**Finding the biaxial strain in the (001) plane at which Si2GeSn (Cm) reaches the wanted strain normal to the plane**

I search for the biaxial strain in the (001) plane that gives Si2GeSn (Cm) a strain normal to the plane of 0.405 %, within 0.040 %. The runs use PBEsol in GPAW. I can run the calculations at -1, -0.5, +0.5 and +1 % and at no other settings.

I start at +0.5 % and get −0.191 %.

At this point the result is too low, and a crystal that is stretched in a plane usually gets thinner across it. That points to −1 %, and the run there gives 0.419 %. This meets the target 0.405 % within the tolerance, so no further runs are needed.